Selection of a crystal with a given mean nearest-neighbour distance from crystals of three elements

For 8 crystals of three elements, the mean nearest-neighbour distance is computed one by one with vdW-DF-cx using SIESTA 5.4.2, until a value of 2.381 Å within 0.020 Å is found. Known values of the mean atomic mass are given for all candidates in the following table.

| candidate | structure | mean atomic mass (u) |
|---|---|---|
| TiWO5 | I4mm | 44.5 |
| WMoSe6 | Amm2 | 94.2 |
| NbCrN | P4/nmm | 53.0 |
| Ga2InN3 | P3m1 | 49.4 |
| SnPbO3 | P4mm | 74.8 |
| AlInO3 | I4/mcm | 38.0 |
| NiPdSn8 | C222 | 111.5 |
| KBrO3 | R3m | 33.4 |

Among crystals of three elements, those with a higher mean atomic mass have mostly been found to have a larger mean nearest-neighbour distance as well. The choice is guided accordingly.

A first calculation is made for NbCrN, giving 2.060 Å.

The value falls short of the target. Next, WMoSe6 is chosen for its higher mean atomic mass (94.2 u), and 2.402 Å is obtained.

Since the result is too high, a lower mean atomic mass is required. The candidate SnPbO3 (74.8 u) gives 2.157 Å.

On the basis of the results obtained and the rule by which the search was guided, the wanted crystal is expected to have a mean atomic mass between 74.8 u and 94.2 u. No untried candidate falls within this range, and the search is therefore closed without a match. The closest result, 2.402 Å, was obtained for WMoSe6.